Selecting from crystals that contain sulfur by minimum direct gap

The aim is to find, among 10 crystals that contain sulfur, one with a minimum direct gap of 3.251 eV (tolerance 0.080 eV). Candidates are calculated one by one using HSE06 in VASP 6.6.1. The calculations use structures previously relaxed with a different method, r2SCAN. The table below gives the known mean atomic mass for every candidate.

| candidate | structure | mean atomic mass (u) |
|---|---|---|
| Rb2ZnSeSO6 | R-3m | 40 |
| AgGaS2 | I-42d | 60 |
| Zn3CdSeS3 | P3m1 | 60 |
| LiTaS2 | P6_3/mmc | 63 |
| MgZn3SeS3 | R3m | 49 |
| MgCdS2 | I-42d | 50 |
| Cd2HgS3 | P3m1 | 87 |
| CdS | P6_3mc | 72 |
| BeCdSeS | Pmm2 | 58 |
| BaWS4 | I4_1/a | 75 |

Earlier work on crystals that contain sulfur suggests that their mean atomic masses and minimum direct gaps mostly move in opposite directions, a higher mean atomic mass going with a smaller minimum direct gap. That guided the selection here.

First candidate: BaWS4, 2.407 eV.

The value is below the target, so LiTaS2 is chosen for its lower mean atomic mass of 63 u. Its result is 1.249 eV.

The rule of thumb fails for LiTaS2: its result is further from the target than before. Mean atomic mass therefore cannot be the only factor, and the search continues. To bring the value up, a candidate with a lower mean atomic mass is needed. Rb2ZnSeSO6, whose mean atomic mass is 40 u, gives 5.682 eV.

Taking the last two results as points on a straight line places the target at a mean atomic mass near 53 u. With 50 u, MgCdS2 is the nearest remaining candidate. It gives 3.249 eV.

MgCdS2 gives 3.249 eV and so meets the target. In all, four runs were needed.